The task was to find which of 12 crystals that contain arsenic had a minimum direct gap of 0.730 eV, within 0.050 eV. The minimum direct gap was calculated with PBEsol in VASP for one candidate at a time. For each candidate, the formation energy was known from earlier calculations. The values were as follows.

```
candidate     structure  formation energy (eV/atom)
Ga4As3P            Amm2                       -0.33
TaNbAs2O10           Pm                       -1.89
Ca2AsCl            R-3m                       -1.68
KNa2As          Heusler                       -0.36
SrMg2AsP           P3m1                       -0.96
Al5GaSb3As3          Pm                       -0.23
Ga3AsN2          Cmc2_1                       -0.36
B4Sb2AsP             Cm                        0.14
Al2SbAs          Pmn2_1                       -0.25
Lu2AsPO8          I-4m2                       -2.84
Tl3AsO3             R3m                       -0.85
Zn2Si2SbAsP2         P1                       -0.15
```

Since earlier results for crystals that contain arsenic mostly paired a higher formation energy with a smaller minimum direct gap, this was used to decide which candidate to try. For the first candidate, Al2SbAs, the minimum direct gap was 0.814 eV. Since the result was above the target, I moved to a higher formation energy and took Zn2Si2SbAsP2 (-0.15 eV/atom). This gave 0.727 eV. Since this was close enough to 0.730 eV, this crystal was the one looked for and the search ended after two runs.